### Selecting from crystals that contain gallium by mean nearest-neighbour distance

Target: a mean nearest-neighbour distance of 2.49 Å within 0.04 Å, among 13 crystals that contain gallium. Each candidate is calculated in turn with vdW-DF-C09 in SIESTA.

Already known mean atomic mass per candidate:

| candidate | mean atomic mass (u) |
|---|---|
| GaB3SbN3 (Pmm2) | 33 |
| Ga7InAs3P5 (Cm) | 61 |
| GaIn4P5 (I-4) | 68 |
| GaSbBr (P-3m1) | 90 |
| ScGaO3 (R3c) | 33 |
| KGaO2 (R-3m) | 35 |
| GaInBiAs (Cm) | 117 |
| GaIn4As5 (I-4) | 90 |
| AlGa2Sb3 (Imm2) | 89 |
| GaIn4N5 (I-4) | 60 |
| Ga2Ge2Te5 (P-3m1) | 103 |
| GaN (zinc blende) | 42 |
| GaInAsP (Cm) | 73 |

Previous results for crystals that contain gallium mostly pair a higher mean atomic mass with a larger mean nearest-neighbour distance, and candidates are chosen accordingly.

Starting with GaB3SbN3: mean nearest-neighbour distance 1.58 Å.

Since the result falls short, the next pick has a higher mean atomic mass: Ga2Ge2Te5 at 103 u, yielding 2.85 Å.

A straight line through the last two results gives a mean atomic mass of about 83 u. The nearest candidate left, AlGa2Sb3 with 89 u, gives 2.67 Å.

Linear estimate for mean atomic mass: about 75 u. Next GaInAsP, the nearest remaining at 73 u: 2.46 Å.

Match found after four runs: this crystal meets 2.49 Å within tolerance.